The question here is at which strain along [010] under uniaxial stress the minimum direct gap of Cd8Te5Se3 (Pm) reaches 1.258 eV, within 0.008 eV, and we answer it with mBJ calculations in VASP. The crystal structures were relaxed beforehand with r2SCAN, and these calculations start from those structures. Keep in mind, though, that runs are possible at -3.6, -2.4, -1.2 and 0 % and nowhere in between.

Beginning at 0 %, the result is 1.427 eV. The first run lay at the limit of the available settings, and its value is too high. Of the settings left, -2.4 % is taken next. The result is 1.323 eV. A straight line through the last two runs reaches the target at about -3.9 %. The nearest setting we can use is -3.6 %, and it gives 1.259 eV. So we have hit the target of 1.258 eV within the tolerance, and it took three runs in total.

Putting it all in one place, the table shows the runs from above in the same order as they were carried out.

```
strain (%)  minimum direct gap (eV)
0                             1.427
-2.4                          1.323
-3.6                          1.259
```